### Al4C3 (R-3m): finding the biaxial strain in the (10-10) plane that gives the wanted mean nearest-neighbour distance

The task: find the biaxial strain in the (10-10) plane at which Al4C3 (R-3m) has a mean nearest-neighbour distance of 1.951 Å, within 0.002 Å. We use PET-MAD-S 1.6 in UPET for each run. Only a fixed set of settings can be run: -3, -2, -1 and 0 %.

At 0 %, the first run gives 1.965 Å.

The last value was too high. Since stretching a crystal usually moves its atoms apart, the right move is toward -1 %. The result there is 1.952 Å.

The search ends here, after two runs, since this result meets the target within the tolerance.